The question was which of 9 films that contain germanium had a work function of 4.160 eV, within 0.020 eV. I calculated the work function for one candidate at a time with PBE in the unnamed plane-wave code. For each candidate, the mean nearest-neighbour distance from earlier calculations is shown in the table.

```
candidate          crystal structure                     film  mean nearest-neighbour distance (Å)
TiNbSiGe(010)                     Cm                    7.2 Å                               2.5976
Si4Ge2SnC3(11-20)                R3m                    7.0 Å                               2.0518
Si2GeC(11-20)                    R3m                    6.9 Å                               2.0085
Ta2Pt6Si3Ge(100)                   –   8 Å, Ta at the surface                               2.4913
Si6Ge2SnC3(010)                   Cm                   16.2 Å                               2.0430
NbFe6Ge6(10-11)               P6/mmm                   11.5 Å                               2.4845
NiRuGe2(100)                    P2_1                   14.3 Å                               2.4368
CoIrSiGe(100)                      –  14 Å, Ge at the surface                               2.3853
GePb2(100)                     I-4m2                    7.0 Å                               2.8149
```

Among films that contain germanium, earlier results showed mean nearest-neighbour distance and work function mostly moving in opposite directions: a larger mean nearest-neighbour distance usually meant a smaller work function. This guided the choice.

1. First I calculated NiRuGe2(100). Its work function was 4.411 eV.
2. Since the value was too high, I went for GePb2(100), with a larger mean nearest-neighbour distance of 2.8149 Å. It came out at 4.026 eV.
3. A linear estimate from the previous two results put the target at a mean nearest-neighbour distance near 2.6833 Å. Next was TiNbSiGe(010), whose mean nearest-neighbour distance of 2.5976 Å was the closest left, and it came out at 4.160 eV.

That matched the target of 4.160 eV within the tolerance, which made this crystal the answer.